At what share of Se replaced by Te does the mean nearest-neighbour distance of ZnBe3Se3S (R3m) reach 2.29 Å, within 0.01 Å? Calculations with MACE-MPA-0+D3(BJ) in MACE 0.3.16 were used to find out. Calculations are available only at the following settings: 0, 33.3, 66.7 and 100 %.

The first run, at 0 %, gives 2.20 Å. The first run sat at one end of the available settings and its value came out too low. That leaves only the settings on one side, so the next run uses 66.7 %, which gives 2.27 Å.

From the last two runs, a linear estimate places the target at about 86 %. At 100 %, the closest available setting, the result is 2.30 Å. That meets the target within the tolerance, which ends the search after three runs.